For ZrSnSe2S2 (single layer), the goal is a film height of 3.29 Å, with a tolerance of 0.01 Å. The setting to vary is the biaxial strain in its plane, and each run is a PBE calculation in VASP 6.6.1. The available runs cover -1.2, 0, +1.2 and +2.4 % and nothing in between.

At +1.2 %, the first calculation yields 3.25 Å. This falls short of the target, but with only one result the direction is unclear. A second run at +2.4 % gives 3.21 Å. A straight line through the last two runs reaches the target at about 0.0 %. The nearest available setting is 0 %, which gives 3.29 Å. With 3.29 Å at 0 %, the target is reached, after three runs.